We look for a change in volume per atom of 5.430 %, within 0.200 %, among 10 antimony-doped crystals. The candidates are calculated one after the other with PBE, run in VASP 6.6.1.

Before we begin, it helps to see what is known. Earlier calculations give the following distances to the site's neighbours for the candidates.

| candidate | crystal structure | defect | mean distance to neighbours (Å) |
|---|---|---|---|
| Si5GeN8 | R-3m | Sb-doped, cell of 28 atoms | 2.0764 |
| InPbTe2 | R-3m | Sb-doped, cell of 28 atoms | 3.1212 |
| Na2LiSc3S6 | P2/m | Sb-doped, cell of 24 atoms | 2.7649 |
| ZrTiNi2O6 | R3 | Sb-doped, cell of 40 atoms | 2.2466 |
| CdPbTeSe | R3m | Sb-doped, cell of 28 atoms | 3.1036 |
| Co3IrSi4 | R3 | Sb-doped, cell of 32 atoms | 2.7124 |
| CuAuSnBi | P3m1 | Sb-doped, cell of 36 atoms | 2.8721 |
| Sn2Pb3SeS4 | Cm | Sb-doped, cell of 30 atoms | 2.8782 |
| V6OsGe | Pm-3 | Sb-doped, cell of 32 atoms | 2.7465 |
| Si3Ge3N8 | Imm2 | Sb-doped, cell of 28 atoms | 2.1022 |

Earlier results for antimony-doped crystals show that those with a larger distance to the site's neighbours mostly have a smaller change in volume per atom. We use this to guide the choice. The search opens with Sb-doped ZrTiNi2O6, whose change in volume per atom turns out to be 3.932 %. We are below the target, so the next crystal should have a smaller distance to the site's neighbours. Sb-doped Si5GeN8 fits, with 2.0764 Å, and gives 5.420 %. The result lies within the tolerance, so we have found the crystal we wanted after two runs.